The aim is to find, among 10 crystals that contain niobium, one with a density of states near the Fermi level of 0.40 states/eV per atom, within 0.02 states/eV per atom. Candidates are calculated one by one with LDA in Elk 10.4.9. Structures come from a prior relaxation with r2SCAN. The candidates and their known mean atomic masses:

| candidate | structure | mean atomic mass (u) |
|---|---|---|
| ZrNb3Al2C2 | P3m1 | 55.99 |
| NbGe2 | P6_222 | 79.39 |
| Nb3Mo | Fm-3m | 93.67 |
| NbWSi2 | R-3m | 83.23 |
| NbPt | R-3m | 143.99 |
| TaNbP2 | R-3m | 83.95 |
| NbS | WC type | 62.48 |
| NbN | WC type | 53.46 |
| NbC | rock salt | 52.46 |
| TiNbMoSi6 | P2 | 45.03 |

In earlier results for crystals that contain niobium, those with a higher mean atomic mass mostly have a higher density of states near the Fermi level. The choice of candidate follows this trend.

First calculated is NbS: 0.62 states/eV per atom. Too high, so the search moves to a lower mean atomic mass and takes NbC (52.46 u), which yields 0.37 states/eV per atom. Linear estimate: a mean atomic mass of about 53.66 u. Nearest remaining candidate: NbN, at 53.46 u, giving 0.13 states/eV per atom. For NbN, the result moved away from the target. The mean atomic mass is only a rough guide, and another candidate comes next. A higher mean atomic mass should raise the result, so ZrNb3Al2C2 (55.99 u) follows and gives 0.40 states/eV per atom. This is the crystal the search was looking for.